Here I looked for the pressure that gives LiAgH2O2 (Pm) a lattice parameter c of 4.870 Å, allowing a deviation of 0.020 Å. All runs used PBEsol in VASP. One thing to be aware of is that the setting cannot be varied freely. Runs are possible at 0, 4, 8, 12 and 16 GPa and at no other values.

I started at 0 GPa, which gives 5.317 Å.

The current result is too high, and pressure usually shortens the lattice parameters. Putting those two together, the next setting to try was 4 GPa. It gave 5.104 Å.

The last two points, joined by a straight line, hit the target at about 8.4 GPa. The nearest setting to that is 8 GPa, which comes out at 4.965 Å.

Drawing a straight line through the last two results puts the target at roughly 10.7 GPa. The closest setting I could use is 12 GPa, and it gives 4.867 Å.

Since this is within the tolerance, the search is finished, with four runs in total.